**Determination of the pressure giving a set Fermi velocity for AlBAsN (Pmm2)**

For AlBAsN (Pmm2), which pressure gives a Fermi velocity of 8.708 ×10⁵ m/s within 0.020 ×10⁵ m/s? Calculations with TPSS in VASP 6.6.1 decide. All structures were first relaxed with PBEsol. The admissible settings are 0, 4, 8 and 12 GPa, and no others.

Run 1 (0 GPa): 8.298 ×10⁵ m/s. Since the first run already sat at an end of the range and came out too low, every remaining candidate lies on one side of it. Next: 4 GPa. Result: 8.505 ×10⁵ m/s. By a straight line through the last two points, the target lies at about 7.9 GPa. Next run at 8 GPa, the nearest possible setting, gives 8.629 ×10⁵ m/s. The linear estimate is about 10.5 GPa, and the nearest setting available is 12 GPa. It gives 8.707 ×10⁵ m/s. The result lies within the tolerance around the target 8.708 ×10⁵ m/s. The search stops after four runs.